The question here is what biaxial strain in the (10-10) plane brings the volume per atom of ScTlS2 (P6_3/mmc) to 23.69 Å³, within 0.08 Å³. Runs with PBE in VASP 6.6.1 are used to find it. Calculations exist at -1.2, 0, +1.2 and +2.4 %. Settings in between were not run.

A first run is made at 0 %. It gives 23.53 Å³.

The current value is too low, and stretching a crystal usually gives it more volume. The search therefore moves to +2.4 %, which gives 24.31 Å³.

The target lies between the results at 0 % and +2.4 %, so the next run is at +1.2 %, between the two. It gives 23.91 Å³.

No setting meets the tolerance. The target of 23.69 Å³ lies between the results for 0 % and +1.2 %, which are neighbouring settings, but neither result is close enough. The closest is 0 %, with 23.53 Å³. A straight line between the two results reaches 23.69 Å³ at about +0.5 %.